For GaAs (zinc blende), the share of As replaced by N giving a mean nearest-neighbour distance of 2.06 Å within 0.03 Å is located by calculations with PBEsol in Quantum ESPRESSO 7.5. Calculations are available only at the following settings: 0, 25, 50, 75 and 100 %.

The search starts at 25 %, with a result of 2.20 Å. Being too high, and with the direction not yet known from one run, the result calls for a second run at 50 %. This gives 2.13 Å. A straight line through the last two runs reaches the target at about 75 %. The nearest available setting is 75 %, which gives 2.05 Å. This lies within the tolerance of the target value, and the search ends here.